**Search over biaxial strain in the (100) plane for a target density in MgGeN2 (Pna2_1)**

The aim is to find the biaxial strain in the (100) plane that brings the density of MgGeN2 (Pna2_1) to 4.340 g/cm³, within 0.008 g/cm³. We answer this with LDA in VASP 6.6.1. The available settings are limited to 0, +1, +2 and +3 %.

At 0 %, the first calculation yields 4.509 g/cm³.
The current value is too high. Since stretching a crystal usually lowers its density, the next run uses +2 % and gives 4.399 g/cm³.
A linear estimate from the last two runs places the target near +3.1 %. We run the closest available setting, +3 %, and obtain 4.345 g/cm³.
This value is within the tolerance, which ends the search.